### Tuning the mean nearest-neighbour distance of Ba2TiRuO6 (P4/mmm) by biaxial strain in the (001) plane

Target: mean nearest-neighbour distance of Ba2TiRuO6 (P4/mmm) equal to 2.142 Å, within 0.001 Å. The biaxial strain in the (001) plane needed is found from PBEsol calculations in Quantum ESPRESSO 7.5. Calculations can be carried out at -1.5, -1, -0.5 and 0 % and at no other settings.

A first run at -1.5 % gives 2.122 Å. Result so far: too low. It is known that stretching a crystal usually moves its atoms apart. Accordingly, -1 % was run next and gave 2.129 Å. The linear estimate is about -0.07 %. Nearest setting: 0 %. Result: 2.142 Å. The result lies within the tolerance of the target, so the search was ended after three runs.